We are looking for a crystal among 13 crystals of space group C2/m with a transverse speed of sound of 4.37 km/s, give or take 0.10 km/s. Each candidate is calculated in turn with PET-OMAD-S in UPET. Here is the volume per atom of each candidate, taken from earlier calculations.

| candidate | volume per atom (Å³) |
|---|---|
| Zr2Hf3N5 | 11.535 |
| HfMo3N4 | 10.262 |
| YAl2InN4 | 10.801 |
| TiVB2 | 9.570 |
| InSb | 26.176 |
| CaMg2C3N6 | 11.860 |
| LaAg2PS4 | 19.169 |
| Sc2GaCu3O6 | 12.021 |
| Ta10NbV | 17.316 |
| Pb7SeS6 | 26.106 |
| Ga2InCu3O6 | 11.763 |
| ZrTiSn2S8 | 21.981 |
| HfMo5N6 | 10.101 |

Earlier results for crystals of space group C2/m show that those with a larger volume per atom mostly have a lower transverse speed of sound. We use that to pick the next candidate.

The first candidate is HfMo3N4, and its transverse speed of sound comes out as 4.18 km/s. Since that falls short, we go for a smaller volume per atom. TiVB2, with a volume per atom of 9.570 Å³, gives 5.97 km/s. The result is above the target, so we move to a larger volume per atom and try HfMo5N6, at 10.101 Å³. It gives 4.29 km/s. The result falls inside the tolerance, so this crystal is the one we were after.